Finding a target Debye temperature for YAg (CsCl type) by varying the share of Y replaced by Sc

We want to find the share of Y replaced by Sc at which YAg (CsCl type) has a Debye temperature of 276.2 K, allowing 2.0 K either way. Each run is a calculation with PBEsol in VASP 6.6.1. Runs are available at 0, 25, 50, 75 and 100 % and at no other settings.

A first calculation at 25 % yields 243.5 K. That is too low. With one run we cannot yet tell which way to go, so we try 0 % next and get 239.8 K. Since the value moved away from the target, we switch direction and run at 75 %, which gives 268.5 K. A linear estimate from the last two runs points to about 95 %. The nearest setting available is 100 %, and there the result is 277.3 K. This result is close enough to the target, so the search stops after four runs.